Finding a crystal with a given electron affinity among films that contain oxygen

We search 11 films that contain oxygen for one with an electron affinity of 1.747 eV, within 0.100 eV, computing candidates one by one with RPBE in SIESTA. Geometries were relaxed with PBEsol before the runs reported here.

For each candidate, the band gap from earlier calculations is as follows.

| candidate | crystal structure | film | band gap (eV) |
|---|---|---|---|
| Al2O3(10-11) | R-3c | 7.9 Å | 3.802 |
| LaMg2TaO6(11-20) | R-3 | 8.4 Å | 3.471 |
| NbVO5(010) | Cm | 5.6 Å | 1.795 |
| TaCuO3(11-20) | R-3c | 10.3 Å | 1.300 |
| LaLuY2O6(11-20) | P3m1 | 7.4 Å | 3.155 |
| Nb2O5(100) | C2/m | 19.3 Å | 1.063 |
| YNbO4(001) | P2/c | 10.5 Å | 3.471 |
| Ga2O3(100) | C2/m | 17.9 Å | 2.329 |
| ZrHfO4(110) | I4_1/a | 7.1 Å | 3.582 |
| Mg5ZnO6(100) | C2/m | 19.0 Å | 3.551 |
| HfO2(001) | rutile | 6.4 Å | 4.358 |

Guiding the search is a trend seen earlier in films that contain oxygen, whose members with a larger band gap mostly show a smaller electron affinity.

First up is NbVO5(010): 4.405 eV.

Too high. Moving to a larger band gap, we try Al2O3(10-11) (3.802 eV) and get 3.372 eV.

Above target, so we choose a larger band gap. HfO2(001) (4.358 eV) gives 1.709 eV.

With this result, the crystal that was looked for is found after three runs.